Using MACE and MACE-MPA-0, we look for the biaxial strain in the (0001) plane at which the calculated maximum zone-centre phonon frequency without LO shift of ZnSiN2 (P3m1) equals 954.3 cm⁻¹, allowing a deviation of 1.0 cm⁻¹. Keep in mind that runs are available only at 0, +0.75, +1.5 and +2.25 %, so the answer has to be one of these values.

A first run at 0 % gives a value of 962.9 cm⁻¹. Since the first run already sat at an end of the range and came out too high, the search can only move the other way. +1.5 % gives 946.4 cm⁻¹. Fitting a straight line through the last two runs, we expect the target at about +0.78 %, so the next run is at +0.75 %, the nearest possible setting. It gives 954.5 cm⁻¹. This meets the target of 954.3 cm⁻¹ within the tolerance, and the search is complete.